## Locating a specified electron affinity among films that contain magnesium

This memo records a search among 12 films that contain magnesium for an electron affinity of 3.5 eV within 0.1 eV, calculating one candidate at a time with HSE06 in VASP. Before these calculations, all structures had been relaxed with PBEsol. For each candidate, band gap is already available from earlier calculations:

| candidate | crystal structure | film | band gap (eV) |
|---|---|---|---|
| MgCdTe2(11-20) | R3m | 6.9 Å | 2.645 |
| Mg3ZnO4(11-20) | R-3m | 7.5 Å | 2.806 |
| MgO(001) | rock salt | 16.8 Å | 5.028 |
| MgZnPI(11-20) | P3m1 | 6.4 Å | 2.488 |
| KMg3In2Bi3(100) | – | 7 Å, In at the surface | 0.498 |
| MgGeAs2(110) | I-42d | 8.4 Å | 1.491 |
| Mg3Te2S(11-20) | P-3m1 | 8.0 Å | 1.874 |
| LiMgAs(100) | P4/nmm | 11.8 Å | 0.236 |
| Mg5TeS4(100) | I-4m2 | 8.3 Å | 2.750 |
| MgZn2CdS4(11-20) | P3m1 | 9.8 Å | 3.574 |
| Mg2Cd3O5(001) | – | 12 Å, Mg at the surface | 1.804 |
| Mg5SeS4(11-20) | R3m | 6.0 Å | 3.862 |

Among films that contain magnesium, band gap and electron affinity mostly move in opposite directions in earlier results: a larger band gap goes with a smaller electron affinity. The search uses this. MgCdTe2(11-20) is calculated first. Its electron affinity is 3.3 eV. The result is below the target, so the next candidate has a smaller band gap: MgZnPI(11-20), at 2.488 eV. It gives 3.2 eV. Contrary to expectation, the result for MgZnPI(11-20) moved away from the target. This shows that the band gap does not account for everything. The search continues from here. Since the value falls short of the target, Mg3Te2S(11-20) is chosen next for its smaller band gap of 1.874 eV. Result: 3.5 eV. This crystal meets the target of 3.5 eV within tolerance. The search ends after three runs.